The target is a band gap of 0.773 eV, with a tolerance of 0.050 eV. We compute candidates from 11 crystals that contain lead one after the other, using rVV10 in VASP 6.6.1. Earlier calculations give the formation energy for every candidate, as the following table shows.

| candidate | formation energy (eV/atom) |
|---|---|
| Pb2SO (P-4m2) | -0.63 |
| ZnPbS2 (P6_3mc) | -0.67 |
| GeSnPb3C3 (P3m1) | 1.14 |
| GePb3Se4 (C2/m) | -0.31 |
| TaPb2BiO6 (Pmm2) | -1.88 |
| ScPbAsI2 (P-6m2) | -0.63 |
| HgPbSe2 (P3m1) | -0.19 |
| MnCoNiPb (F-43m) | 0.27 |
| Pb4SO3 (Pm) | -0.97 |
| SnPbCl6 (Pmma) | -0.93 |
| WPbSe2S2 (Cm) | -0.34 |

Among crystals that contain lead, a higher formation energy has mostly gone together with a smaller band gap in earlier results, and the search makes use of this.

1. Candidate one is TaPb2BiO6, which yields 1.230 eV.
2. The result lies above the target. We move to a higher formation energy and choose Pb4SO3 (-0.97 eV/atom), which yields 1.314 eV.
3. The result for Pb4SO3 moves away from the target, against the rule of thumb. The formation energy is not all that counts. We continue the search. To lower the result, we pick GePb3Se4, whose formation energy is higher at -0.31 eV/atom. The calculation gives 0.000 eV.
4. A straight line through the last two results puts the target at a formation energy of about -0.70 eV/atom. Among the remaining candidates ZnPbS2 comes nearest (-0.67 eV/atom), and it gives 0.800 eV.

That is within the tolerance, so the search has found its crystal.